Aim: the pressure that brings the band gap of Cs2AgBiBr6 (Fm-3m) to 1.04 eV, within 0.01 eV. Method: PBEsol in VASP 6.6.1. I can run the calculations only at the following settings: 0, 1, 2 and 4 GPa.

I begin with a run at 0 GPa and obtain 1.10 eV. I began at the extreme setting of the range. That result was above the target, which leaves only the settings on one side. With 1 GPa I get 1.04 eV. The result lies within the tolerance. I end the search after two runs.